## Selecting from crystals of space group C2 by target maximum zone-centre phonon frequency without LO shift

Target: a maximum zone-centre phonon frequency without LO shift of 851.1 cm⁻¹, within 30.0 cm⁻¹, among 11 crystals of space group C2. Each candidate is calculated in turn using PET-OMat-S in UPET.

For each candidate, the mean nearest-neighbour distance from earlier calculations is as follows.

<table>
<tr><th>candidate</th><th>mean nearest-neighbour distance (Å)</th></tr>
<tr><td>TaCrP8</td><td>2.247</td></tr>
<tr><td>Cu3Pt7</td><td>2.693</td></tr>
<tr><td>In2CuAuSn6</td><td>2.809</td></tr>
<tr><td>ZnHg2Te3</td><td>2.710</td></tr>
<tr><td>V2FeAuO7</td><td>1.801</td></tr>
<tr><td>TiMoN2</td><td>2.088</td></tr>
<tr><td>YSc2Al3N6</td><td>2.089</td></tr>
<tr><td>Zn7Cu3</td><td>2.608</td></tr>
<tr><td>VCrP8</td><td>2.234</td></tr>
<tr><td>NbCrP8</td><td>2.249</td></tr>
<tr><td>V2AuRuO7</td><td>1.811</td></tr>
</table>

For crystals of space group C2, earlier data link a larger mean nearest-neighbour distance to a lower maximum zone-centre phonon frequency without LO shift in most cases, and this steers the selection.

Candidate one is In2CuAuSn6: 152.2 cm⁻¹. Too low, so the search moves to a smaller mean nearest-neighbour distance and takes V2AuRuO7, with 1.811 Å. The result is 852.8 cm⁻¹. That matches the target of 851.1 cm⁻¹ within the tolerance, so this is the crystal looked for, found after two runs.